For 8 crystals of space group Cm, the Debye temperature is calculated with PET-OMat-S in UPET 0.3.1, candidate by candidate, until one reaches 620 K within 10 K. The table below collects the volume per atom of all candidates, as obtained in earlier calculations.

| candidate | volume per atom (Å³) |
|---|---|
| AlInBAs3 | 21.62 |
| Si4SnC5 | 11.50 |
| Ni7IrSi8 | 12.46 |
| Mg3Zn2Se2S3 | 23.32 |
| Nb3Co6PtW3 | 13.74 |
| Si6Ge3Sn2C | 21.43 |
| AlIn3Bi2As2 | 32.85 |
| Si3Ge5Sn2 | 24.83 |

In crystals of space group Cm, the Debye temperature is mostly lower when the volume per atom is larger, as earlier results show. The search uses this trend to pick candidates.

For Si4SnC5, the first candidate, the result is 876 K. The result is too high, so the next candidate has a larger volume per atom: Si6Ge3Sn2C, with 21.43 Å³. It gives 380 K. The result lies below the target. Next is Ni7IrSi8, whose volume per atom of 12.46 Å³ is smaller, and the calculation gives 457 K. The search ends without a match. Based on the results so far and the rule that guided the search, the wanted crystal should have a volume per atom between 11.50 Å³ and 12.46 Å³, but none of the untried candidates falls in this range. The closest result came from Ni7IrSi8, with 457 K.